### Debye temperature across crystals that contain phosphorus: a search for a target value

The target is a Debye temperature of 357.8 K, with a tolerance of 7.0 K. We compute candidates from 12 crystals that contain phosphorus one after the other, using MACE-MPA-0 in MACE. The following table gives the known mean atomic mass of each candidate:

<table>
<tr><th>candidate</th><th>structure</th><th>mean atomic mass (u)</th></tr>
<tr><td>GaB3SbP3</td><td>R3m</td><td>39.6</td></tr>
<tr><td>CaZrPI</td><td>R3m</td><td>72.3</td></tr>
<tr><td>SnP2</td><td>Pa-3</td><td>60.2</td></tr>
<tr><td>Al3GaPN3</td><td>P3m1</td><td>28.0</td></tr>
<tr><td>MgCdSi2As2P2</td><td>P-4</td><td>50.6</td></tr>
<tr><td>CaMgSnPBr3</td><td>Pmmm</td><td>64.8</td></tr>
<tr><td>In2PCl</td><td>Pmn2_1</td><td>74.0</td></tr>
<tr><td>ZnSnAsP</td><td>I2_12_12_1</td><td>72.5</td></tr>
<tr><td>Y2Sc2AlInP6</td><td>P2/m</td><td>49.6</td></tr>
<tr><td>AlCuSb2P2</td><td>C2</td><td>66.0</td></tr>
<tr><td>AlGa3P2N2</td><td>Cmm2</td><td>40.8</td></tr>
<tr><td>Hf5P4C</td><td>R-3m</td><td>102.8</td></tr>
</table>

Among crystals that contain phosphorus, a higher mean atomic mass has mostly gone together with a lower Debye temperature in earlier results, and the search makes use of this.

1. For GaB3SbP3, the first candidate, we obtain a Debye temperature of 417.1 K.
2. Too high. Next comes MgCdSi2As2P2, with a higher mean atomic mass of 50.6 u. We obtain 317.7 K.
3. Drawing a straight line through the last two results, we expect the target at a mean atomic mass of about 46.2 u. The nearest candidate left is Y2Sc2AlInP6 (49.6 u), which yields 358.8 K.

This crystal is the one the search looks for, and the search ends after three runs.